We want the biaxial strain in the (001) plane at which FeCoNiPt (Pmmm) has a volume per atom of 12.226 Å³, within 0.020 Å³. To find it, runs are made with PBEsol in GPAW. Runs are possible at -1, 0, +1 and +2 % and at no other settings.

The first run, at +1 %, gives 12.110 Å³. The value so far is too low. Since stretching a crystal usually gives it more volume, the next setting to try is +2 %, which gives 12.226 Å³. The result falls within the tolerance, so no further runs are needed. In all, two runs were made.